For YNbSi2O8 (I-4), the biaxial strain in the (001) plane is varied until the band gap comes to 2.797 eV within 0.010 eV. Runs use VASP with AM05. Structure relaxation was done separately, with PBE. Runs are possible only at -3.6, -2.4, -1.2 and 0 %.

The search starts at 0 % with a result of 2.702 eV. The value from the first run, made at an end of the range, is too low. The settings left all lie on one side. The next run uses −1.2 % and yields 2.803 eV.

Result at −1.2 %: 2.803 eV. This meets the target, and the search ends after two runs. Interpolated setting for exactly 2.797 eV: about −1.13 %.